At which strain along [0001] under uniaxial stress does the volume per atom of CoNi2Pt2Si4 (P3m1) reach 13.785 Å³, within 0.009 Å³? We answer this with PBEsol calculations in VASP. For this question, the workflow performs runs at -1, -0.5, 0, +0.5 and +1 % and at no intermediate setting.

The first run, at -0.5 %, gives 13.694 Å³.

The value so far is too low. Since stretching a crystal usually gives it more volume, the search moves to +0.5 %, which gives 13.786 Å³. The target of 13.785 Å³ is met within the tolerance, so no further run is needed.